To find the biaxial strain in the (0001) plane that gives AlGaIn2O6 (R3) a density of 6.670 g/cm³ (within 0.020 g/cm³), I ran VASP 6.6.1 with PBEsol at several settings. We can only run it at -2, -1, 0, +1 and +2 %.

The first run, at 0 %, gave 6.587 g/cm³. The value so far is too low. We know that stretching a crystal usually lowers its density. So I tried −1 % next. It gives 6.666 g/cm³. This lies within the tolerance of the target. The search took two runs.